Among 9 crystals of three elements, we want one with a Young's modulus of 181 GPa, accepting a deviation of up to 6 GPa. The candidates are run one by one with PET-OMat-S in UPET. Previous calculations supply the volume per atom of each candidate. They are summarised in the following table.

| candidate | volume per atom (Å³) |
|---|---|
| AlB3As4 (P-43m) | 16.375 |
| ZrNbC2 (P-3m1) | 12.192 |
| Sn3PbSe4 (Pm-3m) | 28.409 |
| LiAgSe (P2_1) | 19.228 |
| VCr5Co4 (P4/mmm) | 11.745 |
| VTlC2 (R3m) | 14.844 |
| Cr2Pd3Pt5 (Pm) | 14.957 |
| Si4Ge3C (P-43m) | 18.436 |
| HfZnCd (Imma) | 18.948 |

We let earlier results guide the search. For crystals of three elements, those with a larger volume per atom have mostly shown a lower Young's modulus.

The first candidate is HfZnCd, and its Young's modulus comes out as 128 GPa. The target lies higher, so we went to a crystal with a smaller volume per atom: AlB3As4, at 16.375 Å³, which gives 181 GPa. The result lies close enough to 181 GPa, which makes this crystal the one we wanted. The search ended after two runs.